The question is which of 9 crystals that contain aluminium has an effective electron mass of 0.26 mₑ, within 0.01 mₑ. The effective electron mass is calculated with LDA in GPAW, one candidate at a time. The structures used here were relaxed beforehand with PBEsol. Below is the band gap of each candidate, taken from earlier calculations.

```
candidate          band gap (eV)
LiAlO2 (I4_1/amd)           6.00
MgAl4HgO8 (F-43m)           2.49
Al2O3 (R-3c)                6.08
AlGa2BN4 (Pm)               3.05
Al8SbAs7 (Pm)               1.12
AlGa5N6 (Cm)                2.25
AlInO3 (Cm)                 2.00
AlGaCdS4 (I-4)              2.31
Al3BAs4 (Amm2)              0.41
```

Earlier results for crystals that contain aluminium point to a rule that holds for most of them: a larger band gap goes with a larger effective electron mass. The candidates were picked on that basis.

The first candidate is Al3BAs4, with an effective electron mass of 0.13 mₑ. The result is below the target, so I took MgAl4HgO8, with a larger band gap of 2.49 eV. It gives 0.30 mₑ. A straight line through the last two results puts the target at a band gap of about 2.00 eV. Of those left, AlInO3 comes nearest (2.00 eV), and it gives 0.26 mₑ. This is the crystal I was looking for, so the search ends here.